We want the density of HfTi4C2N3 (R3m) to come to 7.103 g/cm³, within 0.010 g/cm³, and ask which biaxial strain in the (0001) plane achieves this. The answer comes from r2SCAN calculations in VASP 6.6.1. Only the settings -1, -0.5, 0, +0.5 and +1 % are open to calculation, and no values in between can be tried.

We begin at 0 % and obtain 7.070 g/cm³.

So far the value is too low. Physics gives a clear hint here: stretching a crystal usually lowers its density. Following that hint, we move to -0.5 % and obtain 7.122 g/cm³. No available setting meets the tolerance. The neighbours -0.5 % and 0 % bracket 7.103 g/cm³, yet both miss it by too much. The best we can offer is -0.5 %, which gives 7.122 g/cm³. Interpolating linearly between them puts the target at roughly -0.32 %.